### Adjusting biaxial strain in the (0001) plane to reach a set strain normal to the plane in NbMoN2 (P-6m2)

For NbMoN2 (P-6m2), the biaxial strain in the (0001) plane was sought at which the strain normal to the plane equalled 1.21 % to within 0.20 %. The runs used SevenNet-0 in SevenNet. The set of settings at which runs could be made was restricted to -2, -1, +1 and +2 %.

The search began at -1 %, which gave 0.71 %. At this point the result was too low. It is known that a crystal that is stretched in a plane usually gets thinner across it. The search therefore moved to -2 %, which gave 1.32 %. With the result within the tolerance around the target of 1.21 %, the search was complete after two runs.